Which of 12 crystals that contain nitrogen reaches an effective hole mass of 0.389 mₑ, within 0.040 mₑ? We answer by computing candidates in turn with PBE in SIESTA 5.4.2. The crystal structures were relaxed beforehand with LDA. For each candidate, the minimum direct gap is known from previous calculations. These values are shown below.

| candidate | structure | minimum direct gap (eV) |
|---|---|---|
| HfSi5N8 | Pm | 3.117 |
| Si2GeN4 | P2_1/m | 4.054 |
| Sc3AlIn2N6 | C2/m | 0.902 |
| Si5PbN8 | Pm | 1.979 |
| ZrSi5N8 | Pm | 2.768 |
| ScAl2GaN4 | P3m1 | 3.033 |
| YSc3InN5 | Cm | 1.306 |
| SiGeSnN4 | P2_1/m | 2.017 |
| ScAlInN3 | P3m1 | 2.290 |
| ScAl2InN4 | P3m1 | 1.770 |
| YScInN3 | C2/m | 1.018 |
| Sc2AlIn3N6 | C2/m | 2.686 |

Among crystals that contain nitrogen, those with a larger minimum direct gap mostly have a larger effective hole mass, according to earlier results. The search uses this trend.

We compute Sc3AlIn2N6 first and obtain 0.314 mₑ. The result undershoots. A larger minimum direct gap should help, so we take YScInN3 (1.018 eV). It returns 0.394 mₑ. This crystal is therefore the one sought, and the search ends.